From 14 crystals of space group Cm, a crystal with a band gap of 2.36 eV, within 0.10 eV, is to be found. Candidates are calculated singly with PW91 in SIESTA.

Earlier calculations give the following values of mean nearest-neighbour distance for the candidates.

| candidate | mean nearest-neighbour distance (Å) |
|---|---|
| In4As3P | 2.640 |
| SiSn | 2.549 |
| MgZn3O4 | 1.995 |
| AlGaO3 | 1.848 |
| LuScTa2O8 | 1.960 |
| SiGe5Sn6 | 2.616 |
| Si5Ge5Sn2 | 2.486 |
| Ba3PbS2O10 | 1.840 |
| Zr3HfTi2N4 | 2.165 |
| AlGaB2N4 | 1.681 |
| ScGa3O6 | 1.907 |
| ZrTi7N4 | 2.089 |
| ZrTi3O8 | 1.935 |
| Ga2InN3 | 2.010 |

For crystals of space group Cm, earlier calculations indicate that the band gap is mostly smaller where the mean nearest-neighbour distance is larger. Candidates are selected with this in mind.

1. A band gap of 3.92 eV is obtained for AlGaB2N4, the first candidate.
2. Since the value is too high, Ga2InN3 is calculated next for its larger mean nearest-neighbour distance of 2.010 Å. The result is 0.51 eV.
3. A straight line through the last two points meets the target at a mean nearest-neighbour distance of about 1.832 Å. The nearest remaining crystal is Ba3PbS2O10 (1.840 Å), which gives 3.18 eV.
4. The linear estimate based on the last two results is a mean nearest-neighbour distance of 1.892 Å. ScGa3O6, with 1.907 Å, is the closest candidate left, and 2.37 eV is obtained.

The crystal sought is thus identified after four runs.